At what biaxial strain in the (001) plane does the density of CdHg3Br8 (P-42m) reach 5.70 g/cm³, within 0.01 g/cm³? Calculations with PBE+D3(BJ) in VASP answer this. The choice of setting is limited to -2, -1, 0, +1 and +2 %.

The first setting tried is 0 %. It yields 5.64 g/cm³. So far the result is too low. We know that stretching a crystal usually lowers its density. That points to -1 %, which gives 5.67 g/cm³. A linear estimate from the last two points gives about -2.0 %. We run the closest available setting, -2 %, and get 5.70 g/cm³. The target is 5.70 g/cm³, and this result lies within the tolerance. We stop here.